Screening crystals that contain carbon by density

Among 14 crystals that contain carbon, one with a density of 10.50 g/cm³ is sought, within 0.30 g/cm³. The candidates are calculated one by one with MACE-MPA-0 in MACE. For every candidate, the mean atomic mass is already available. The list follows.

```
candidate    structure  mean atomic mass (u)
TaNbCN             P-6                  75.0
Si6GeC7            R3m                  23.2
Mg2Co3Cu3C2      P-4m2                  44.0
V4ZnC3        P6_3/mmc                  38.1
Ge2Sn2Pb3C3       P3m1                 104.0
Mo2C              Pnnm                  68.0
TiAlWC             R3m                  67.7
HfTaNb2C4       P4/mmm                  74.2
WSiC2            I-42d                  59.0
TaMo3C4          Pm-3m                  64.6
CaAl2C2           P2/m                  23.6
YCN               C2/m                  38.3
SnCO4             P321                  32.5
Ta2NbC3           Cmcm                  81.8
```

Among crystals that contain carbon, a higher mean atomic mass usually goes with a higher density. The search uses this to pick the next candidate. For WSiC2, the first candidate, the density is 8.38 g/cm³. The result is below the target. The next candidate should have a higher mean atomic mass. That is HfTaNb2C4, at 74.2 u, which gives 10.60 g/cm³. This crystal meets the target. No further candidates were checked.